### Finding the biaxial strain in the (0001) plane at which Zr2Ti3N5 (R-3m) reaches a chosen strain normal to the plane

Here I looked for the biaxial strain in the (0001) plane that gives Zr2Ti3N5 (R-3m) a strain normal to the plane of 0.77 %, allowing a deviation of 0.08 %. All runs used PBE in VASP. One thing to be aware of is that the setting cannot be varied freely. Runs are possible at -1, -0.5, +0.5 and +1 % and at no other values.

At +1 %, the starting point, the result is -0.77 %. The current result is too low, and a crystal that is stretched in a plane usually gets thinner across it. Putting those two together, the next setting to try was +0.5 %. It gave -0.39 %.

The last two points, joined by a straight line, hit the target at about -1.03 %. The nearest setting to that is -1 %, which comes out at 0.81 %. That is close enough to 0.77 %, so no further runs were needed.